## Screening films with (100) faces that contain oxygen for a target ionisation energy

Which of the 11 films with (100) faces that contain oxygen has an ionisation energy of 8.4 eV, to within 0.1 eV? The ionisation energy is calculated for one candidate at a time with PBEsol in the unnamed plane-wave code. The candidates and their mean nearest-neighbour distance, as found in earlier calculations, are as follows.

```
candidate       crystal structure                   film  mean nearest-neighbour distance (Å)
ThSiO4(100)              I4_1/amd                 10.7 Å                                 1.75
Zr3S2O4(100)                    –  8 Å, S at the surface                                 2.12
GaCuO2(100)                Pna2_1                 10.7 Å                                 1.86
SiO2(100)                  Pna2_1                  5.1 Å                                 1.62
TiO2(100)                    Pbcn                  9.1 Å                                 1.84
CaSO4(100)                   Cmcm                  3.5 Å                                 1.63
ZrTiO4(100)                 I-4m2                  7.8 Å                                 1.90
ZrGeO4(100)                  C2/m                  5.6 Å                                 1.88
Mg4ZnO5(100)                 C2/m                 17.2 Å                                 2.03
Sr2ZrHfO6(100)               I4/m                  5.7 Å                                 2.08
SiGeN2O(100)                 P2_1                 14.4 Å                                 1.69
```

For films with (100) faces that contain oxygen, earlier calculations indicate that a lower ionisation energy mostly accompanies a larger mean nearest-neighbour distance. The candidates are ranked accordingly. First, SiGeN2O(100) is calculated, giving 6.8 eV. The last result is short of the target, so the search moves to SiO2(100), which has a smaller mean nearest-neighbour distance (1.62 Å). It returns 8.4 eV. This is the crystal the search was looking for, so it ends here.